We searched for the pressure that brings the net spin moment per atom of Mn3Al6CoCu2 (P4/mmm) to 0.474 μB within 0.005 μB, using PBEsol in FLEUR. No setting other than 0, 5, 10 and 20 GPa can be run.

Starting at 10 GPa, we obtain 0.446 μB.

The value is too low. With only one point, the direction is unclear, so we try 5 GPa, which gives 0.472 μB.

That matches 0.474 μB within tolerance, so the search stops here, after two runs.